Among 16 crystals that contain niobium, we look for a mean nearest-neighbour distance of 2.8545 Å within 0.0300 Å, running PBEsol calculations in Quantum ESPRESSO for one candidate at a time. We already know the mean atomic mass of all candidates, as the following table shows.

<table>
<tr><th>candidate</th><th>structure</th><th>mean atomic mass (u)</th></tr>
<tr><td>Nb3MoN4</td><td>P-6m2</td><td>53.84</td></tr>
<tr><td>Na2TaNbO6</td><td>Fm-3m</td><td>41.58</td></tr>
<tr><td>Nb2V2WC5</td><td>R-3m</td><td>53.16</td></tr>
<tr><td>NbAl10W</td><td>P312</td><td>45.55</td></tr>
<tr><td>TaNb</td><td>CsCl type</td><td>136.93</td></tr>
<tr><td>Nb2W3</td><td>C2/m</td><td>147.47</td></tr>
<tr><td>Ti2NbVO8</td><td>Cmm2</td><td>30.63</td></tr>
<tr><td>Nb7V</td><td>I4/mmm</td><td>87.66</td></tr>
<tr><td>NbCo2</td><td>cubic Laves</td><td>70.26</td></tr>
<tr><td>Li2NbSe2</td><td>P-4m2</td><td>52.95</td></tr>
<tr><td>NbSi3Ge2C2</td><td>P3m1</td><td>43.31</td></tr>
<tr><td>Ta2Nb4AsP5</td><td>Imm2</td><td>80.28</td></tr>
<tr><td>NbSnO4</td><td>P2/c</td><td>45.94</td></tr>
<tr><td>Ti2NbVSi4</td><td>Pmmm</td><td>43.99</td></tr>
<tr><td>TaNbW2</td><td>P4/mmm</td><td>160.38</td></tr>
<tr><td>HfNbC2</td><td>I4_1/amd</td><td>73.85</td></tr>
</table>

Among crystals that contain niobium, a higher mean atomic mass mostly goes with a larger mean nearest-neighbour distance, according to earlier results. The search uses this to pick candidates.

First we calculate Nb7V and obtain 2.7898 Å. The last value lies below the target, so the next candidate needs a higher mean atomic mass. We choose TaNb (136.93 u), which gives 2.8358 Å. With this result the crystal matches 2.8545 Å, and the search stops after two runs.